A search was made among 11 crystals that contain indium for a band gap of 1.87 eV, within 0.07 eV, with each candidate calculated in turn using PBEsol in VASP 6.6.1. For each candidate, the volume per atom obtained in earlier calculations is listed in the table that follows.

| candidate | structure | volume per atom (Å³) |
|---|---|---|
| GaInN2 | R3m | 13.41 |
| GaIn2P3 | Cm | 23.53 |
| In3AsP2 | Cc | 26.29 |
| YIn3Si2 | P6/mmm | 22.95 |
| GaInSbAs | Pmc2_1 | 28.32 |
| Sc3In5N8 | P222 | 15.01 |
| Al3In5N8 | Cmm2 | 13.41 |
| InAs | Cmcm | 23.22 |
| GaInSbP | Pm | 26.81 |
| Zn2AlGa2InO8 | C2/m | 10.75 |
| ScIn3N4 | Pm-3m | 12.27 |

The choice of candidates was guided by earlier results for crystals that contain indium, in which the band gap was mostly smaller where the volume per atom was larger.

1. For InAs, the first candidate, the calculated band gap was 0.00 eV.
2. As the value fell short of the target, the next candidate was Zn2AlGa2InO8, whose volume per atom was smaller at 10.75 Å³. The result was 2.18 eV.
3. A linear estimate based on the last two results gave a volume per atom of about 12.52 Å³. The candidate ScIn3N4, with 12.27 Å³, was closest and resulted in 0.19 eV.

The search ended without a match. The results so far, together with the rule that guided the search, placed the volume per atom of the wanted crystal between 10.75 Å³ and 12.27 Å³, but none of the untried candidates had a volume per atom in that range. The closest result was that of Zn2AlGa2InO8, at 2.18 eV.